The question is which pressure brings the maximum zone-centre phonon frequency without LO shift of WS2 (P6_3/mmc) to 442 cm⁻¹, with a tolerance of 1 cm⁻¹. It is answered with rev-vdW-DF2 calculations in Quantum ESPRESSO. Results can be obtained for 0, 2, 4 and 6 GPa, and for no setting in between or beyond.

The first run, at 0 GPa, gives 431 cm⁻¹.

Starting from an extreme setting gave a value that is too low. That leaves settings on one side only, and the next run, with 2 GPa, gives 437 cm⁻¹.

The linear estimate from the last two runs is about 3.7 GPa. The closest setting that can be run is 4 GPa, and it gives 443 cm⁻¹.

This meets the target within the tolerance. The search ends after three runs.